In this protocol the pressure is varied until the density of ZrHf7C8 (C2/m), calculated with PET-OMat-S in UPET, matches 12.3 g/cm³ within 0.1 g/cm³. Only the settings 0, 2.5, 5 and 10 GPa are admissible in the runs, which means that the search proceeds over these values alone.

Starting at 2.5 GPa, we obtain 12.0 g/cm³.

As the current result is too low and pressure raises the density, the search continues on the side this indicates, with 10 GPa. That run gives 12.3 g/cm³. The result therefore agrees with the target of 12.3 g/cm³ within the tolerance, and no further runs are needed.